## Crystals of space group P-4m2 that contain nitrogen: selection by minimum direct gap

This entry seeks a crystal with a minimum direct gap of 3.0 eV, within 0.1 eV, among 10 crystals of space group P-4m2 that contain nitrogen. Each candidate is calculated in turn with HSE06, using VASP. Before these calculations, the structures were relaxed with r2SCAN.

The candidates and their known mean atomic masses are listed here.

```
candidate   mean atomic mass (u)
RbTiCuN2                    45.0
ScAl5N6                     22.0
ScAl2Ga3N6                  32.7
ScIn5N6                     58.6
GaAlN2                      31.2
ScGa5N6                     39.8
GaBN2                       27.1
YAl2Ga3N6                   36.3
Ga3BP2N2                    38.7
Al2Ga3InN6                  38.5
```

In earlier results for crystals of space group P-4m2 that contain nitrogen, those with a higher mean atomic mass have mostly shown a smaller minimum direct gap. The search makes use of this. The first candidate is Al2Ga3InN6, with a minimum direct gap of 2.7 eV. The result falls short of the target. The next candidate is therefore YAl2Ga3N6, whose mean atomic mass is lower at 36.3 u, and it yields 2.9 eV. The result falls within the tolerance of the target, so this is the crystal being sought.